The search described below seeks the pressure at which ReMoSe4 (P-6m2) has a density of 8.643 g/cm³, within 0.040 g/cm³, with every run done with rev-vdW-DF2 in VASP 6.6.1. Runs are available at 0, 1.5, 3 and 6 GPa and at no other settings, which means the setting in question can only be one of these.

The search begins at 0 GPa, where the result is 8.167 g/cm³. It is known that pressure raises the density. With the current value too low, this pointed the search toward 1.5 GPa, and the run there gave 8.453 g/cm³. Drawing a straight line through the two most recent points puts the target at roughly 2.5 GPa, and the run at 3 GPa, the nearest available setting, yields 8.661 g/cm³. The result is within the tolerance of the target, which concludes the search.